## Which of the films with (11-20) faces that contain sulfur has the wanted electron affinity

HSE06@PBE calculations in GPAW 26.7.0 are used to find, among 14 films with (11-20) faces that contain sulfur, one with an electron affinity of 3.80 eV. A result within 0.04 eV counts as a match. Candidates are calculated one by one. The crystal structures had been relaxed with PBEsol before these calculations.

Earlier calculations provide these values of the band gap:

| candidate | crystal structure | film | band gap (eV) |
|---|---|---|---|
| Pb3TeSeS(11-20) | P3m1 | 10.9 Å | 1.014 |
| ZnSiCS(11-20) | R3m | 9.9 Å | 1.937 |
| Zn2SeS(11-20) | P3m1 | 5.8 Å | 3.610 |
| Zn2Cd2S3O(11-20) | – | 8 Å, O at the surface | 2.963 |
| ZnS(11-20) | P6_3mc | 3.8 Å | 4.194 |
| ZnCd2Te2S(11-20) | P3m1 | 8.6 Å | 2.261 |
| GeSnTeS(11-20) | R3m | 4.1 Å | 1.560 |
| Zn3HgS4(11-20) | P3m1 | 5.8 Å | 3.183 |
| Mg3HgTe3S(11-20) | P3m1 | 8.9 Å | 2.435 |
| BaZrS3(11-20) | P3m1 | 4.5 Å | 3.821 |
| Mg3TeSeS(11-20) | P3m1 | 4.2 Å | 3.774 |
| Pb2SeS(11-20) | P3m1 | 7.6 Å | 2.114 |
| Zn4TeSe2S(11-20) | P3m1 | 6.0 Å | 3.073 |
| B2CS(11-20) | R3m | 8.7 Å | 1.448 |

The choice is guided by earlier results for films with (11-20) faces that contain sulfur. In these, a larger band gap mostly comes with a smaller electron affinity.

ZnSiCS(11-20) is calculated first. It gives 3.61 eV.

Too low. GeSnTeS(11-20) is chosen next for its smaller band gap of 1.560 eV. The result is 3.62 eV.

Below the target. The search turns to Pb3TeSeS(11-20), whose band gap is 1.014 eV, a smaller value. Its result is 3.82 eV.

The crystal meets the target. No further candidates are needed.